To find the pressure at which the lattice parameter b of GaIn3 (Cmmm) comes to 4.8230 Å (within 0.0060 Å), I ran PBEsol calculations in the unnamed plane-wave code. Settings other than 0, 1, 2, 3 and 4 GPa could not be run, so only those values are covered.

Starting at 0 GPa, the result is 4.9183 Å. Given that pressure usually shortens the lattice parameters and that the result is too high, 2 GPa is next. That run returned 4.8521 Å. Drawing a straight line through the last two points puts the target near 2.9 GPa. At 3 GPa, the closest setting available, the result is 4.8252 Å. That matches 4.8230 Å within tolerance, so the search is done.